A search among crystals of four elements for a wanted band gap

The task is to find, among 14 crystals of four elements, one whose band gap equals 1.3 eV within 0.1 eV. Calculations with PBEsol in VASP 6.6.1 are done one candidate at a time.

For each candidate, the formation energy has already been calculated. We collect these values here.

| candidate | structure | formation energy (eV/atom) |
|---|---|---|
| BaSr2Hf3O9 | P4/mmm | -3.48 |
| MgZnCd4S6 | P3m1 | -0.77 |
| CaCdAsH | P4/mmm | -0.31 |
| AuGe2SbTe5 | P3m1 | -0.06 |
| Cr4InAuSe8 | F-43m | -0.44 |
| Li2HSCl | Imma | -1.18 |
| MgSn2SeS2 | I4/mmm | -0.71 |
| CsScNb2O7 | P4/mmm | -2.69 |
| YGeSbTe4 | I-4m2 | -0.46 |
| K3Cr2AgO8 | P-3m1 | -1.83 |
| Sn4BS2N | P-3m1 | 0.13 |
| YAlGaN3 | Cc | -1.23 |
| MnPtTeSe | Pmma | -0.14 |
| NaLiZnS2 | I-4m2 | -1.03 |

The choice is guided by a trend. For crystals of four elements, those with a higher formation energy mostly show a smaller band gap.

The first candidate is AuGe2SbTe5. Its band gap comes out as 0.0 eV. The result lies below the target. We therefore turn to a crystal with a lower formation energy: NaLiZnS2, at -1.03 eV/atom. Its value is 2.0 eV. On a linear estimate, the target corresponds to a formation energy of about -0.69 eV/atom. The nearest remaining candidate is MgSn2SeS2, with a formation energy of -0.71 eV/atom. It yields 0.3 eV. A straight line through the last two results puts the target at a formation energy of about -0.90 eV/atom. Of the remaining candidates, MgZnCd4S6 comes nearest, at -0.77 eV/atom. It gives 1.3 eV. The result matches the target of 1.3 eV. This crystal is the one sought.